Here we go through 13 crystals that contain tin, calculating the band gap of one at a time with HSE06@PBE in GPAW, until one reaches 1.0 eV within 0.1 eV. Before these calculations, all structures had been relaxed with PBE.

Below, each candidate is shown with its mean atomic mass, which is known beforehand.

| candidate | structure | mean atomic mass (u) |
|---|---|---|
| Cd2SiSnN4 | Pc | 53.46 |
| Si2GeSnO8 | R3m | 31.29 |
| SiGe3Sn2N8 | C2 | 42.53 |
| Sn2CO6 | C222 | 38.38 |
| NaLaSn2O6 | P4/mmm | 49.53 |
| BaLi2SnSe4 | I-42m | 73.23 |
| SnPSe3 | P2_1/c | 77.32 |
| LiAlSn2P4 | I-4 | 49.40 |
| HfGeSn2O8 | Cm | 51.38 |
| SrHf2SnO6 | Amm2 | 65.93 |
| CsSnI3 | cubic perovskite | 126.46 |
| MgCdSn2O6 | R3 | 47.01 |
| ZnCdSn2O4 | Pm | 59.90 |

The choice is guided by a trend seen in earlier results for crystals that contain tin: a higher mean atomic mass mostly means a smaller band gap.

Our first choice is ZnCdSn2O4, with a result of 1.3 eV.

This is too high, so we go to a crystal with a higher mean atomic mass: BaLi2SnSe4, whose mean atomic mass is 73.23 u. It gives 2.5 eV.

With BaLi2SnSe4, we moved away from the target, which the rule of thumb did not predict. The mean atomic mass alone does not decide the outcome. The search continues. We need a lower value, so we choose CsSnI3 with its higher mean atomic mass of 126.46 u. It gives 1.0 eV.

This crystal meets the target of 1.0 eV, so the search stops after three runs.